The aim is to find, among 10 crystals of space group I-4, one with a maximum zone-centre phonon frequency without LO shift of 808.06 cm⁻¹ to within 20.00 cm⁻¹. Each candidate was calculated in turn with MACE-MPA-0+D3(BJ) in MACE 0.3.16. The mean nearest-neighbour distance of each candidate is already known from earlier calculations:

| candidate | mean nearest-neighbour distance (Å) |
|---|---|
| Al4GaAs5 | 2.454 |
| KLaAu4O8 | 2.108 |
| LiIn2AuSe4 | 2.527 |
| CdCu2GeTe4 | 2.597 |
| SiGeSn2O8 | 1.791 |
| Mg4NbAlO8 | 1.864 |
| ErYV2O8 | 1.853 |
| Ba2SiGeN4 | 2.029 |
| Al4As2PN | 2.122 |
| Cu2HgSiSe4 | 2.385 |

Going by earlier results for crystals of space group I-4, candidates with a larger mean nearest-neighbour distance should mostly have a lower maximum zone-centre phonon frequency without LO shift, so the choice is made on that basis. We began with KLaAu4O8, which gives 600.63 cm⁻¹. That is too low, so next is a crystal with a smaller mean nearest-neighbour distance: ErYV2O8, at 1.853 Å. It gives 808.51 cm⁻¹. That identifies the crystal sought, and no further candidates are needed.